Which of 11 crystals that contain silver has an elastic constant C44 of 52.19 GPa, within 2.00 GPa? We calculate the elastic constant C44 with PBEsol in VASP, one candidate at a time. Here is the formation energy of each candidate, as found in earlier calculations.

```
candidate,structure,formation energy (eV/atom)
TmInAg2,Heusler,-0.34
ScGaAg2S4,I-42m,-0.79
GaAgSe2,I-42d,-0.41
InAg3,Fm-3m,-0.05
CuAg,CsCl type,0.11
Cu2AgGe,Heusler,0.08
InAgSe2,P3m1,-0.30
CuAgRhIr,P3m1,0.15
Ag3IBr2,I4/mmm,-0.35
RbAgS,P4/nmm,-0.61
ZnAg,Fd-3m,0.00
```

Earlier results for crystals that contain silver show that those with a higher formation energy mostly have a higher elastic constant C44. We use this to guide the choice. We start with Ag3IBr2. The result is 8.15 GPa. The result is too low. We move to a higher formation energy and take CuAgRhIr (0.15 eV/atom). It gives 51.36 GPa. This is the crystal we were looking for.